In this example we search for a value of the share of Si replaced by Ge. At that value, the density of SiPbC2 (P-4m2) should be 7.722 g/cm³, give or take 0.030 g/cm³. We use PBE in Quantum ESPRESSO for every run. Keep in mind that only a few settings are available. They are 0, 25, 50, 75 and 100 %.

The first run is at 0 %. It gives 7.658 g/cm³.

A result that is too low at the outermost setting leaves only one direction open. The subsequent run therefore used 25 %, for which the value was 7.828 g/cm³. Look at 0 % and 25 %. No other setting lies between them. The target of 7.722 g/cm³ falls between their results. But both results miss the tolerance. So the search ends with 0 % as the closest, at 7.658 g/cm³. Drawing a straight line between the two results gives about 9 %.